You want to know which of 9 films that contain chlorine comes to an electron affinity of 1.841 eV, give or take 0.100 eV. I work through them one at a time with PBE in Quantum ESPRESSO 7.5. Here is the mean nearest-neighbour distance for each candidate, as known from earlier calculations.

```
candidate        crystal structure    film  mean nearest-neighbour distance (Å)
Cs2PbCl6(110)                Fm-3m   3.8 Å                               2.7942
CaCl2(010)                    Pnnm  16.2 Å                               2.7225
K2NaCl3(11-20)               P-3m1   4.3 Å                               2.8337
BaCl2(111)                fluorite  12.8 Å                               3.1828
CaCdAsCl(11-20)              P-6m2   9.3 Å                               2.6481
CsCl(110)                rock salt   7.5 Å                               3.4595
CuBiSCl2(100)                 Cmcm   8.0 Å                               2.5043
CuCl(10-10)               wurtzite  16.6 Å                               2.2917
TlCl(001)                rock salt   6.5 Å                               2.9687
```

The choice follows a trend from earlier results for films that contain chlorine: a larger mean nearest-neighbour distance mostly comes with a smaller electron affinity.

CuCl(10-10) goes first, at 4.241 eV. The value is too high. Next is TlCl(001), with a larger mean nearest-neighbour distance of 2.9687 Å, and it gives 2.224 eV. Going by a straight line through the last two results, the target lies near a mean nearest-neighbour distance of 3.0973 Å. The closest remaining candidate is BaCl2(111), at 3.1828 Å, which gives 1.773 eV. That is within the tolerance, so this is the crystal the search was for.